Among 8 crystals that contain rhenium, a crystal with a formation energy of −0.27 eV/atom, within 0.02 eV/atom, is sought. Each formation energy comes from a rev-vdW-DF2 calculation in Quantum ESPRESSO 7.5, done one candidate after another.

Values of the mean nearest-neighbour distance from earlier calculations are collected below for all candidates.

```
candidate         mean nearest-neighbour distance (Å)
TiReS4 (P-6m2)                                   2.41
TiReSe4 (P-6m2)                                  2.54
ReWMo2S8 (Pmm2)                                  2.40
ReTeSe (P-6m2)                                   2.62
ReW2MoS8 (P-6m2)                                 2.41
ReMoS4 (R3m)                                     2.41
ReWS4 (C2/m)                                     2.40
ReW2MoS8 (Pmm2)                                  2.40
```

The choice is guided by earlier results for crystals that contain rhenium: those with a larger mean nearest-neighbour distance mostly have a higher formation energy.

Starting with ReMoS4, the formation energy comes out as −0.71 eV/atom. Since the result is too low, TiReSe4 is chosen for its larger mean nearest-neighbour distance (2.54 Å). It gives −0.58 eV/atom. ReTeSe follows, as its mean nearest-neighbour distance of 2.62 Å is larger and the last result was too low. The result is 0.11 eV/atom. After three runs, no crystal matching the target of −0.27 eV/atom was found. The results and the search rule place the required mean nearest-neighbour distance between 2.54 Å and 2.62 Å. No remaining candidate lies in this interval. Closest so far: TiReSe4, with −0.58 eV/atom.